Using VASP with PBEsol, we change the biaxial strain in the (001) plane for MnIr3 (P6_3/mmc) until its volume per atom lies within 0.04 Å³ of 13.17 Å³. No setting other than -2, -1, 0, +1 and +2 % can be run.

The run at 0 % comes first and returns 13.38 Å³. The value so far is too high. Since stretching a crystal usually gives it more volume, the next setting is −1 %, which gives 13.19 Å³. The target is met at −1 %, with 13.19 Å³, after two runs in total.